Among crystals that contain gallium, a crystal with the wanted Debye temperature

Out of 12 crystals that contain gallium, we want the one with a Debye temperature of 348.2 K within 10.0 K. The Debye temperature comes from AM05 calculations in VASP 6.6.1, done candidate by candidate.

The table below lists the mean atomic mass of each candidate, which is already known.

```
candidate	structure	mean atomic mass (u)
GaN	zinc blende	41.9
GaSb	zinc blende	95.7
AlGa2As3	I-4m2	65.2
AlGa2Sb3	I-4m2	88.6
GaN	wurtzite	41.9
ScGaCu2O4	P-3m1	38.2
GaIr3	Cu3Au type	161.6
GaN	P6_3/mmc	41.9
GaAs	zinc blende	72.3
GaInCu2O4	P-3m1	47.0
GaP	wurtzite	50.3
ScGa3	Cu3Au type	63.5
```

Earlier results tell us that for crystals that contain gallium, the Debye temperature is mostly lower when the mean atomic mass is higher. That guides the choice here. The first candidate is GaSb. Its Debye temperature comes out as 254.3 K. Since we fell short, we look for a lower mean atomic mass. GaAs, at 72.3 u, gives 334.2 K. The linear estimate says a mean atomic mass of about 68.2 u. We pick AlGa2As3, whose mean atomic mass of 65.2 u is the closest available, and obtain 348.0 K. This is within the tolerance, so the search ends with this crystal after three runs.